Calculations at the PBEsol level with Quantum ESPRESSO were used to find the pressure for which the elastic constant C12 of ZnO (zinc blende) equals 141 GPa to within 1 GPa. Runs can be performed only at the settings 0, 1.5, 3 and 6 GPa, and no intermediate values are accessible.

The first calculation, performed at 0 GPa, yielded 134 GPa.

The first run was performed at an end of the range of settings and fell short of the target. The remaining candidates therefore lay on one side only, and the calculation was repeated with 1.5 GPa, giving 142 GPa.

With this value, the target is reproduced within the tolerance, and the search was terminated.